# Dependence of the in-plane stress of Ge5Sn (C2/m) on biaxial strain in the (001) plane

For Ge5Sn (C2/m), the aim is an in-plane stress of 0.575 GPa within 0.100 GPa, reached by varying the biaxial strain in the (001) plane. The runs use PET-MAD-S 1.6 in UPET. Calculations are available only at the settings -1, -0.5, +0.5 and +1 %.

The search begins at +1 %, where the result is 1.059 GPa. Physical reasoning fixes the next step. The present value is too high, and more stretching needs more tensile stress, so the search continues with −0.5 %, giving −0.472 GPa.

By a linear estimate through the last two points, the target lies at about +0.53 %. The next run therefore uses +0.5 % and gives 0.562 GPa. This value lies within the tolerance of the target, so the search stops here.

The runs are summarized below in the sequence in which they were made.

```
strain (%)  in-plane stress (GPa)
1                           1.059
−0.5                       −0.472
0.5                         0.562
```